Finding the right biaxial strain in the (100) plane for a chosen maximum zone-centre phonon frequency without LO shift in WGe2 (I4/mmm)

At which biaxial strain in the (100) plane does the maximum zone-centre phonon frequency without LO shift of WGe2 (I4/mmm) reach 251.7 cm⁻¹, to within 0.6 cm⁻¹? Calculations with PBE in CP2K 2026.2 can answer that. Here the choice is restricted: a run can be set up at -0.5, 0, +0.5 and +1 %, but nowhere else.

The first run, at 0 %, gives 259.5 cm⁻¹.
That is too high, and one run does not show which way to go, so a second run is made at -0.5 %. It gives 263.4 cm⁻¹.
The last two points, joined by a straight line, suggest about +1.00 %. Taking the nearest setting, +1 %, the result is 252.0 cm⁻¹.
That is within the tolerance, so the search ends after three runs.